Finding a crystal with the wanted band gap among crystals of four elements

Among 12 crystals of four elements, we look for a band gap of 5.195 eV, within 0.200 eV. One candidate at a time, PBE0@PBE calculations in GPAW 26.7.0 give the band gap. We relax the crystal structures with PBE before these calculations. The following table gives the mean atomic mass, known in advance, for each candidate.

```json
[
  {"candidate": "Ba2Zn3PbO6", "structure": "C2", "mean atomic mass (u)": 64.5},
  {"candidate": "CaLiAlF6", "structure": "P312", "mean atomic mass (u)": 20.9},
  {"candidate": "YTaGe2O8", "structure": "I-4m2", "mean atomic mass (u)": 45.3},
  {"candidate": "Zn2BeSeS2", "structure": "P3m1", "mean atomic mass (u)": 47.1},
  {"candidate": "Ba2ZnBiAs", "structure": "Ima2", "mean atomic mass (u)": 124.8},
  {"candidate": "ZrHfSi2O8", "structure": "I-4m2", "mean atomic mass (u)": 37.8},
  {"candidate": "Mg2Se3C2O3", "structure": "C2", "mean atomic mass (u)": 35.8},
  {"candidate": "BaHfMoO6", "structure": "F-43m", "mean atomic mass (u)": 56.4},
  {"candidate": "ZnCdSeS", "structure": "I2_12_12_1", "mean atomic mass (u)": 72.2},
  {"candidate": "Mg2ZnCdO4", "structure": "P4mm", "mean atomic mass (u)": 36.3},
  {"candidate": "YInGe2O7", "structure": "C2", "mean atomic mass (u)": 41.9},
  {"candidate": "MgHfAl2O6", "structure": "R32", "mean atomic mass (u)": 35.3}
]
```

The choice of candidates follows earlier results for crystals of four elements, in which those with a higher mean atomic mass mostly show a smaller band gap.

Our first calculation, for ZrHfSi2O8, yields 7.576 eV. Too high, so we pick Ba2Zn3PbO6, with a higher mean atomic mass of 64.5 u, and get 4.379 eV. A straight line through the last two results puts the target at a mean atomic mass of about 57.7 u. Of the crystals left, BaHfMoO6 comes nearest, with 56.4 u. It gives 3.780 eV. The result for BaHfMoO6 runs against the rule of thumb, so other factors besides the mean atomic mass play a part. Since the value is too low, we try YInGe2O7, which has a lower mean atomic mass (41.9 u). It gives 5.197 eV. That makes this crystal the one we want, and we stop here.